## Tuning the mean nearest-neighbour distance of Ca2Nb2O7 (Fd-3m) through the biaxial strain in the (110) plane

The question here is which biaxial strain in the (110) plane brings the mean nearest-neighbour distance of Ca2Nb2O7 (Fd-3m) to 2.070 Å within 0.001 Å, and we address it with MACE-MPA-0+D3(BJ) in MACE. Only the settings -1, -0.5, 0, +0.5 and +1 % were available for the calculations, and any answer must be drawn from them.

We begin at 0 %, which yields 2.074 Å.

The value so far was too high. Because stretching a crystal usually moves its atoms apart, the next run used −1 %, which gave 2.065 Å.

Following a linear estimate of about −0.44 % from the last two runs, we take the closest available setting, −0.5 %, which gives 2.070 Å.

This meets the target of 2.070 Å within the tolerance, and the search stops.

Taken together, the runs form the sequence shown in the table below, from first to last.

| strain (%) | mean nearest-neighbour distance (Å) |
|---|---|
| 0 | 2.074 |
| −1 | 2.065 |
| −0.5 | 2.070 |